**Crystals of space group P2_1/c: search by effective hole mass**

Target: effective hole mass = 0.53 mₑ ± 0.06 mₑ. Candidates: 8 crystals of space group P2_1/c. Method: PBE in Quantum ESPRESSO, one candidate per run.

The band gap of each candidate is known from earlier calculations and is listed below.

```
candidate  band gap (eV)
TiGeO4              1.50
MgSiO3              4.69
HfGeO4              2.41
ZrGeO4              2.39
LaAgTeSe            0.67
SiGeO4              2.69
TiO2                2.35
Y2ZrHgO6            2.44
```

In earlier results for crystals of space group P2_1/c, the effective hole mass mostly rises with the band gap: a larger band gap goes with a larger effective hole mass. The candidates are chosen accordingly.

The first run, on MgSiO3, yields 6.91 mₑ. Too high. Next: LaAgTeSe, with a smaller band gap (0.67 eV). Result: 0.28 mₑ. The value is below the target, which calls for a larger band gap. TiGeO4, at 1.50 eV, gives 1.83 mₑ. No untried candidate has a band gap in the interval from 0.67 eV to 1.50 eV, which is where the results and the search rule put the wanted crystal. The search therefore stops here, after three runs. Of the crystals computed, LaAgTeSe came closest, with 0.28 mₑ.